The question here is the volume per atom at which the band gap of GaN (zinc blende) comes to 1.79 eV, within 0.04 eV. It is answered by calculations with PBEsol+D3(BJ) in VASP 6.6.1. Calculations can be done at 10.757, 11.215, 11.444 and 12.131 Å³ and at no other setting.

The first value, obtained at 10.757 Å³, is 2.08 eV.

A value that is too high at the outermost setting leaves a single direction open. The search therefore continues with 11.215 Å³ and obtains 1.81 eV. The result lies close enough to 1.79 eV, so the search stops after two runs.